The search seeks, among 14 films with (11-20) faces, one with an electron affinity of 3.91 eV to within 0.09 eV, calculating each candidate in turn with PBEsol+D3(BJ) in GPAW 26.7.0. Structures had previously been relaxed with PBE.

Earlier calculations provide the band gap for every candidate, as shown below.

| candidate | crystal structure | film | band gap (eV) |
|---|---|---|---|
| In2SbAs(11-20) | P3m1 | 9.0 Å | 0.9 |
| Ca2NF(11-20) | R-3m | 7.1 Å | 1.0 |
| MgZnSeS(11-20) | P3m1 | 6.1 Å | 2.6 |
| AlBAs2(11-20) | R3m | 9.3 Å | 0.4 |
| ZnSiN2(11-20) | R3m | 6.1 Å | 1.4 |
| CdHgTeS(11-20) | P3m1 | 8.9 Å | 1.1 |
| LiCuCl2(11-20) | P3m1 | 3.9 Å | 2.3 |
| Al2SbAs(11-20) | R3m | 8.5 Å | 0.9 |
| Cd3TeSeS(11-20) | P3m1 | 4.4 Å | 1.9 |
| Ga2InSb2As(11-20) | P3m1 | 8.8 Å | 0.7 |
| GaAlN2(11-20) | P3m1 | 9.5 Å | 2.3 |
| AlP(11-20) | wurtzite | 3.9 Å | 2.2 |
| ZnCdTe2(11-20) | R3m | 9.0 Å | 1.5 |
| HgZnTe2(11-20) | R3m | 6.8 Å | 1.1 |

Among films with (11-20) faces, a larger band gap has mostly gone with a smaller electron affinity in earlier results. The choice of candidates follows this rule. Starting with Ga2InSb2As(11-20), the result is 4.02 eV. Too high, so the search turns to a larger band gap, choosing In2SbAs(11-20) (0.9 eV), which gives 4.09 eV. The result for In2SbAs(11-20) moved away from the target, against the rule of thumb, so band gap is not the only factor. To lower the result, HgZnTe2(11-20), with a larger band gap of 1.1 eV, is calculated next: 4.07 eV. The value is too high. ZnSiN2(11-20) is calculated next, because its band gap of 1.4 eV is larger. The result is 4.32 eV. Against the rule of thumb, ZnSiN2(11-20) lies further from the target, a sign that band gap is not all that counts. To lower the result, Cd3TeSeS(11-20), with a larger band gap of 1.9 eV, is calculated next: 3.81 eV. To raise the result, ZnCdTe2(11-20), with a smaller band gap of 1.5 eV, is calculated next: 3.87 eV. This crystal meets the criterion, and the search concludes after six runs.